# A search by volume per atom among crystals of space group P-62m

Which of these 12 crystals of space group P-62m has a volume per atom of 15.4 Å³, within 0.3 Å³? Each candidate is calculated in turn, with PBEsol in CP2K 2026.2.

The table gives the mean atomic mass, known for all candidates.

| candidate | mean atomic mass (u) |
|---|---|
| Zr6FeTe2 | 95.4 |
| CaAgP | 59.6 |
| HfRhGe | 118.0 |
| Zr6FeS2 | 74.1 |
| Ti3Mo3SiGe2 | 67.2 |
| LuAgSi | 103.6 |
| CaCdGe | 75.0 |
| BaBPF10 | 28.4 |
| Zr3Al3NiCu2 | 60.0 |
| CaBPF10 | 20.9 |
| HfGaNi | 102.3 |
| SrBPF10 | 24.6 |

In crystals of space group P-62m, the volume per atom is mostly larger where the mean atomic mass is higher. Earlier results show this, and we use it to choose.

The search begins with SrBPF10, whose volume per atom is 13.5 Å³. The last result is too low. So a crystal with a higher mean atomic mass is next: CaAgP, with 59.6 u. It gives 19.4 Å³. From the last two results, a straight line gives a mean atomic mass of about 35.9 u. The candidate BaBPF10, at 28.4 u, is nearest. It gives 15.3 Å³. This is the crystal that was sought.